Setting the density of NaCNO (R3m) by adjusting the pressure

The target is a density of 2.308 g/cm³ for NaCNO (R3m), with a tolerance of 0.020 g/cm³, and the setting to be varied is the pressure. The calculations are done with PBEsol in Quantum ESPRESSO. The calculations are possible at the settings 0, 2.5, 5 and 7.5 GPa and at no others.

As a starting point, a run at 0 GPa yields 1.891 g/cm³. So far the value is too low. Since pressure raises the density, the next setting should lie on the side that corrects this, and 2.5 GPa was chosen. It gave 2.057 g/cm³. The last step went in the right direction but not far enough, so the next run is made further on, at 5 GPa. It gives 2.186 g/cm³. The last two runs define a straight line that crosses the target at about 7.4 GPa. Of the available settings, 7.5 GPa is closest, and it yields 2.295 g/cm³. This is close enough to the target to end the search, which took four runs in total.